Using VASP 6.6.1 with PBE+D3(BJ), we change the strain along [11-20] under uniaxial stress for GaIn3Te2Se2 (P3m1) until its volume per atom lies within 0.030 Å³ of 31.121 Å³. No setting other than -0.8, 0, +0.8 and +1.6 % can be run.

A first calculation at 0 % yields 31.076 Å³. The value so far is too low. Since stretching a crystal usually gives it more volume, the next setting is +1.6 %, which gives 31.317 Å³.

Since the runs at 0 % and +1.6 % bracket the target, we try +0.8 % in between and get 31.204 Å³. Neither 0 % nor +0.8 %, two neighbouring settings, gives a result within the tolerance, although 31.121 Å³ lies between their results. 0 % comes closest with 31.076 Å³. The interpolated setting is about +0.28 %.

All runs described above appear below in the order in which they were carried out.

```
strain (%)  volume per atom (Å³)
0                         31.076
1.6                       31.317
0.8                       31.204
```